Locating a wanted maximum atomic spin moment among crystals of space group Pmm2 that contain silicon

Which of 12 crystals of space group Pmm2 that contain silicon has a maximum atomic spin moment of 1.98 μB, within 0.07 μB? The maximum atomic spin moment is calculated with PBEsol in VASP, one candidate at a time.

For each candidate, the mean nearest-neighbour distance is already known from earlier calculations and is given below.

| candidate | mean nearest-neighbour distance (Å) |
|---|---|
| Sr2Mn2SiGe | 2.742 |
| MnFeW2Si4 | 2.395 |
| Co2NiPtSi2Ge2 | 2.366 |
| Co7PtSi4 | 2.301 |
| La4Mn3NiSi4 | 2.574 |
| La2MnCoSiGe | 2.563 |
| La4Mn3CoSi4 | 2.566 |
| Co7IrSi4 | 2.302 |
| Co6Si5Ge | 2.335 |
| TiWSi2O8 | 1.796 |
| Co7PdSi4 | 2.297 |
| Co2NiPtSi4 | 2.328 |

Since earlier results for crystals of space group Pmm2 that contain silicon show a larger mean nearest-neighbour distance mostly going with a larger maximum atomic spin moment, the mean nearest-neighbour distance is used to guide the choice. The first result is that of Co2NiPtSi4: 0.30 μB. With the value too low, a candidate with a larger mean nearest-neighbour distance follows. Sr2Mn2SiGe, whose mean nearest-neighbour distance is 2.742 Å, gives 3.55 μB. According to a straight line through the last two results, a mean nearest-neighbour distance of about 2.542 Å should meet the target. The closest of the remaining crystals is La2MnCoSiGe, with 2.563 Å, which gives 0.61 μB. The last two results, joined by a straight line, point to a mean nearest-neighbour distance of about 2.646 Å. Running La4Mn3NiSi4 (2.574 Å), the nearest remaining, gives 1.66 μB. The search stops without a match. Based on the values obtained so far, a suitable crystal would need a mean nearest-neighbour distance from 2.574 Å to 2.742 Å, and no remaining candidate has one in that range. Of the crystals computed, La4Mn3NiSi4 came nearest, with 1.66 μB.